On the pressure required for a given mean nearest-neighbour distance of LuAl2BiO6 (Fm-3m)

For LuAl2BiO6 (Fm-3m), the pressure is sought at which the mean nearest-neighbour distance equals 2.0234 Å within a tolerance of 0.0020 Å. The calculations are done with PBE in CP2K 2026.2. Only the settings 0, 3, 6 and 9 GPa are available for the runs.

Starting at 0 GPa, the calculation gives 2.0300 Å. The result so far is too high, and since pressure usually brings the atoms closer together, the setting 6 GPa is the appropriate next step. It gives 2.0104 Å. A linear estimate from the last two results places the target at about 2.0 GPa. The closest setting available, 3 GPa, gives 2.0199 Å. The target of 2.0234 Å lies between the results for 0 GPa and 3 GPa, which are neighbouring settings, but neither result is within the tolerance. The closer of the two is 3 GPa, with 2.0199 Å. A straight line between the two results reaches the target at about 2.0 GPa.